At which biaxial strain in the (001) plane does the band gap of Y2ScInN4 (I-4m2) reach 0.777 eV, within 0.005 eV? To answer this, calculations with PW91 in GPAW 26.7.0 are run at several settings. It should be kept in mind that the geometries come from a prior relaxation with PBE. In answering it, we can draw only on calculations at 0, +1.5, +3 and +4.5 %, the settings at which runs are possible.

The first run, at 0 %, gives 0.870 eV. With the first setting at the end of the range giving a value that is too high, there is only one direction left in which to look. The search therefore continues with +3 %, which yields 0.821 eV. The linear estimate based on the two most recent runs is about +5.7 %. Since +4.5 % is the nearest setting available, we calculate there and find 0.779 eV. This meets the target of 0.777 eV within the tolerance, and so the search is finished.